TiSe5 (Cmcm): the pressure that gives a volume per atom of 23.3 Å³ within 0.1 Å³ is sought. Each run uses r2SCAN+D3(BJ) in GPAW. Only 0, 0.5, 1 and 1.5 GPa are open for calculation.

Run 1: 0.5 GPa, result 23.7 Å³. As pressure lowers the volume per atom, a value that is too high calls for a step toward 1 GPa. That run gives 23.3 Å³. This result is close enough to 23.3 Å³, and the search ends.